Among 10 crystals that contain ruthenium, the aim is to find a crystal with a maximum zone-centre phonon frequency without LO shift of 223.0 cm⁻¹, within 20.0 cm⁻¹. Each candidate is calculated in turn, using SevenNet-l3i5 in SevenNet 0.13.0.

Each candidate's mean atomic mass is already known and serves as a guide. The values are listed below.

\begin{tabular}{lr}
\hline
candidate & mean atomic mass (u) \\
\hline
SrRu2PbO6 (I-42m) & 59.3 \\
ZnRu2Ge (P4/mmm) & 85.0 \\
Ba2ZrRuO6 (Fm-3m) & 56.3 \\
Ru4Si3Ge (R3) & 70.1 \\
Sc2RuBiO6 (R3) & 49.6 \\
RhRu11 (Pmm2) & 101.2 \\
Co5CuRu (P-6m2) & 65.6 \\
KAlRu2O6 (Imm2) & 36.4 \\
PtRu3SiGe3 (Pm) & 93.0 \\
VRuO4 (Cmmm) & 36.0 \\
\hline
\end{tabular}

For crystals that contain ruthenium, a higher mean atomic mass has mostly been found together with a lower maximum zone-centre phonon frequency without LO shift in earlier results. The search uses this to decide which candidate to calculate next.

The search starts with VRuO4, and the calculation gives 558.1 cm⁻¹. With the last result too high, Ru4Si3Ge is chosen next for its higher mean atomic mass of 70.1 u. Its calculation gives 416.4 cm⁻¹. Since the result lies above the target, a crystal with a higher mean atomic mass is taken next: PtRu3SiGe3, at 93.0 u, which gives 350.5 cm⁻¹. This is too high, so the next candidate should have a higher mean atomic mass. The choice is RhRu11, whose mean atomic mass is 101.2 u, and it gives 236.3 cm⁻¹. With this value the crystal meets the requirement, and no further candidates need to be calculated.